This search seeks the biaxial strain in the (110) plane for which the density of MoSi2 (I4/mmm) equals 5.99 g/cm³ within 0.01 g/cm³. All runs are PET-OMat-S calculations in UPET 0.3.1. Only the settings 0, +0.75, +1.5 and +2.25 % are available for calculation.

The search starts at 0 %, which gives 6.21 g/cm³. The last result was too high. The relevant physical fact is that stretching a crystal usually lowers its density. Accordingly, +0.75 % was chosen next. This run gave 6.13 g/cm³.

The last two runs, joined by a straight line, point to about +2.06 %. The closest available setting, +2.25 %, gives 5.99 g/cm³. The deviation from 5.99 g/cm³ is within the tolerance. In total, the search took three runs.